Goal: a minimum direct gap of 5.34 eV for BeSe (zinc blende), within 0.02 eV, by tuning the strain along [111] under uniaxial stress. Calculations: HSE06 in VASP. The structures are not relaxed at this level. I took them from a PBEsol relaxation done beforehand. The settings open to me are -3.6, -2.4, -1.2 and 0 %, and nothing else.

First setting tried: -3.6 %. Result: 5.27 eV. My starting point was already at the end of the range, and the result there was too low. That leaves only one direction to go, so the next run was -1.2 %, which gave 5.50 eV. The linear estimate from the last two runs is about -2.9 %. I used -2.4 %, the closest setting, and got 5.39 eV. I found no setting that works. Between the adjacent settings -3.6 % and -2.4 % the result passes through 5.34 eV, but neither run is within tolerance. The nearer one is -2.4 % at 5.39 eV. Drawing a straight line between the two results, I would expect the target at roughly -2.9 %.